Calculations with PBE in FLEUR MaX-R8.1 are used to find, among 8 crystals that contain magnesium, one whose band gap is 2.883 eV within 0.100 eV. Candidates are taken one at a time. All crystal structures were relaxed beforehand with PBEsol.

The mean atomic mass of each candidate is already known and is listed below.

| candidate | structure | mean atomic mass (u) |
|---|---|---|
| MgZnHg2Te4 | Pmm2 | 125.2 |
| Mg4SO3 | Pm-3m | 22.2 |
| MgZrGaRu | F-43m | 71.6 |
| Mg2Ag2CS | P4mm | 51.4 |
| MgZn2Cu | Heusler | 54.7 |
| Mg2ZnO3 | Immm | 27.0 |
| Mg3In2 | R-3m | 60.5 |
| MgPbSeS | R3m | 85.6 |

For crystals that contain magnesium, previous results indicate that the mean atomic mass and the band gap tend to move in opposite directions, a higher mean atomic mass mostly accompanying a smaller band gap. The next candidate is chosen with this in mind.

The search starts with MgPbSeS, which gives 0.771 eV. That falls short, so the next candidate is Mg2ZnO3, with a lower mean atomic mass of 27.0 u. The calculation gives 2.909 eV. This crystal matches the target within the tolerance and is the one sought.